# Selecting among crystals that contain nitrogen by band gap

The aim is to find, among 10 crystals that contain nitrogen, one whose band gap equals 3.06 eV within 0.10 eV. Candidates are calculated one at a time with LDA, using VASP 6.6.1. The candidates and their known mean atomic mass are as follows.

```
candidate          mean atomic mass (u)
H4IN (P4/nmm)                      24.2
HfN (zinc blende)                  96.2
BH8C2N (P-1)                        4.7
GaAlN2 (P-4m2)                     31.2
Nb8N5 (Cmmm)                       62.6
SiN2 (I-42d)                       18.7
TaN (P6/mmm)                       97.5
BN (P1)                            12.4
YN (rock salt)                     51.5
CsSe2N (R-3m)                      76.2
```

The choice of candidates follows a trend from earlier results for crystals that contain nitrogen: a higher mean atomic mass mostly comes with a smaller band gap.

We start with TaN, which gives 0.00 eV. The value is too low. We therefore turn to YN, whose mean atomic mass is lower at 51.5 u, and obtain 0.01 eV. Being below the target, the result calls for a lower mean atomic mass. The next candidate, BH8C2N at 4.7 u, gives 4.94 eV. The linear estimate from the last two results places the target near a mean atomic mass of 22.5 u. The closest remaining candidate is H4IN, at 24.2 u, which yields 3.40 eV. A straight line through the two most recent results meets the target at a mean atomic mass near 28.5 u. The nearest remaining candidate, GaAlN2 with 31.2 u, gives 3.06 eV. After five runs, the target is met by GaAlN2, with 3.06 eV.